The task: find the thickness of a film with (010) faces at which Cu2SiSeS2 (Imm2) has a band gap of 0.55 eV, to within 0.01 eV. Each run is a vdW-DF-cx calculation in SIESTA. The structures used here come from an earlier relaxation with HSE06, a different method. Keep in mind that runs can be done at 5.5, 11, 16.5 and 22 Å and nowhere in between.

We start at 16.5 Å and get 0.50 eV. We are too low, and a single run says nothing about the direction. So we also run at 5.5 Å, which gives 0.76 eV. The runs at 5.5 Å and 16.5 Å lie on either side of the target, so we go to 11 Å between them and get 0.55 eV. This meets the target within the tolerance, and the search ends.